Among 9 crystals that contain zinc, which one comes to a bulk modulus of 34.39 GPa, within 4.00 GPa? To find out, SevenNet-0 calculations are run in SevenNet, one crystal at a time. For each candidate, the mean nearest-neighbour distance is already available from earlier work. The table lists them.

```
candidate     structure  mean nearest-neighbour distance (Å)
MgZn6CdO8            Pm                                 2.01
ScZn4InO7      P6_3/mmc                                 2.01
ZnCd2HgS4            P1                                 2.47
HfZn2       cubic Laves                                 2.75
ZrZnO3              R-3                                 2.06
Zn3Pt3Sn2            Pm                                 2.60
ZnCdSi2Bi4          I-4                                 2.76
ScZnGaC2          P-4m2                                 2.23
MgZr4ZnO10         Amm2                                 2.05
```

For crystals that contain zinc, earlier results suggest that mean nearest-neighbour distance and bulk modulus move in opposite directions: a larger mean nearest-neighbour distance usually means a lower bulk modulus. This is how the candidates are chosen.

1. The search begins with ZnCd2HgS4, whose bulk modulus is 53.77 GPa.
2. Too high, so a larger mean nearest-neighbour distance is wanted next. HfZn2, with 2.75 Å, gives 115.45 GPa.
3. The calculation for HfZn2 moved away from the target. The mean nearest-neighbour distance does not decide everything, and the search continues from here. Since the value lies above the target, we take ZnCdSi2Bi4, whose mean nearest-neighbour distance is larger at 2.76 Å. Its result is 34.86 GPa.

The result is within the tolerance. This is the crystal we were searching for.